# Choosing the biaxial strain in the (100) plane at which HfSnO4 (Pmma) attains a required effective hole mass

For HfSnO4 (Pmma), which biaxial strain in the (100) plane gives an effective hole mass of 3.93 mₑ, within 0.03 mₑ? We answer this with calculations in the unnamed code, using r2SCAN. The choice of settings is limited to -4.5, -3, -1.5 and 0 %, and no further values can be calculated.

The search starts at 0 %. The result there is 4.02 mₑ. With the first setting already at the limit of the range and its result too high, every remaining candidate lies on one side. Next in line is -3 %, with a result of 3.72 mₑ. The last two points, joined by a straight line, reach the target at about -0.9 %. The closest available setting, -1.5 %, gives 3.91 mₑ. This is within the tolerance of the target, and the search is complete.